# Finding the strain along [001] under uniaxial stress at which Ca3SbN (Pm-3m) reaches a target minimum direct gap

The goal is a minimum direct gap of 0.32 eV for Ca3SbN (Pm-3m), within 0.01 eV, by adjusting the strain along [001] under uniaxial stress. The runs below were done with PW91 in FLEUR MaX-R8.1. All structures used here come from an earlier relaxation with PBEsol. The set of settings is fixed at 0, +1.2, +2.4 and +3.6 %, and runs outside that set are not possible.

The first calculation is at 0 % and yields 0.39 eV.

At an end of the range, the first value was too high. There is nothing further out to try, so the search steps inward to +2.4 %, where the value is 0.32 eV.

That is within tolerance of the target, so the search stops here.